Which of 14 crystals of three elements has a volume per atom of 12.85 Å³, within 0.40 Å³? The volume per atom is calculated for one candidate at a time, with r2SCAN in VASP. Each candidate's mean atomic mass is known beforehand, as listed below.

| candidate | mean atomic mass (u) |
|---|---|
| InAuBi (half-Heusler) | 173.59 |
| LiSbS2 (I4_1/amd) | 48.21 |
| Ga2InN3 (C222) | 49.38 |
| BaTiO3 (P3m1) | 46.64 |
| Ta3Nb2C5 (I4/mmm) | 78.87 |
| Ca2ZnH6 (I4/mmm) | 16.84 |
| Zr5Hf5Pt6 (Amm2) | 157.44 |
| CuAu5Sn6 (R-3) | 146.72 |
| TaNb2In (P2/m) | 120.40 |
| SnNF (half-Heusler) | 50.57 |
| PdPtW6 (P4/mmm) | 175.57 |
| TiNbGe2 (Cmmm) | 71.51 |
| CaZrO3 (Cm) | 35.86 |
| Mg2GeO4 (I-42d) | 26.46 |

The search was guided by earlier results for crystals of three elements. In these, the volume per atom is mostly larger where the mean atomic mass is higher.

1. The search starts with LiSbS2. The result is 20.08 Å³.
2. The result is above the target. So the next candidate has a lower mean atomic mass: Ca2ZnH6, at 16.84 u. It gives 10.04 Å³.
3. A straight line through the last two results puts the target at a mean atomic mass of about 25.62 u. Of the remaining candidates, Mg2GeO4 comes nearest, with 26.46 u. It gives 12.16 Å³.
4. By a linear estimate, the target lies at a mean atomic mass of about 29.59 u. The nearest candidate left is CaZrO3 (35.86 u). It gives 13.08 Å³.

This is the crystal that was looked for. No further crystals were checked.